Calculations with r2SCAN in the unnamed plane-wave code were used to find the biaxial strain in the (010) plane at which AgHgPd2 (C2/m) has an in-plane stress of -2.90 GPa, within 0.30 GPa. Runs can be performed at -2, -1, +1 and +2 %, and at no other setting.

The first run, at -1 %, gave -1.66 GPa. So far the result is too high. It is known that more stretching needs more tensile stress. The search therefore moves to -2 %. There the value is -2.88 GPa. This lies within the tolerance of the target value. No further runs are needed.